I looked for the biaxial strain in the (0001) plane at which Ge4SeS7 (P3m1) has a band gap of 0.25 eV, within 0.02 eV. The runs used r2SCAN+D3(BJ) in GPAW. All crystal structures come from an earlier relaxation with PBE+D3(BJ). Keep in mind that the settings are limited to 0, +1, +2 and +3 %.

First I tried 0 %. The result was 0.00 eV.

The first run used a setting at one end of the range, and its value was too low. So only settings on one side are left. Next I tried +1 %. It gives 0.18 eV.

The step helped but fell short. So I went further, to +2 %. That gave 0.25 eV.

This lies within the tolerance of the target. The search took three runs.